A crystal is sought among 10 crystals that contain gallium whose minimum direct gap lies within 0.060 eV of 1.999 eV. The candidates are calculated in turn with HSEsol, run in VASP. The crystal structures were relaxed beforehand with r2SCAN.

The search is guided by the mean atomic mass, which is known for all candidates:

```
candidate      structure  mean atomic mass (u)
GaIn2N3             P3m1                    57
AlGaIn2P4             Cm                    56
Ga6AsP5               Cm                    54
GaIn4As5             I-4                    90
TiGaAu      half-Heusler                   105
Sc2GaInSe6            R3                    75
YV2GaO8              I-4                    32
GaIn5As3P3          P3m1                    80
AlGa6InSb8         F-43m                    96
GaAlAs2            I-42d                    62
```

For crystals that contain gallium, earlier results suggest that a higher mean atomic mass usually comes with a smaller minimum direct gap, so the choice follows that trend.

For Sc2GaInSe6, chosen first, the result is 1.616 eV. A candidate with a lower mean atomic mass should bring the value up. The next one is GaAlAs2, whose mean atomic mass is 62 u, and it gives 2.006 eV. Since this value is within the tolerance of the target, the crystal is the one sought, found after two runs.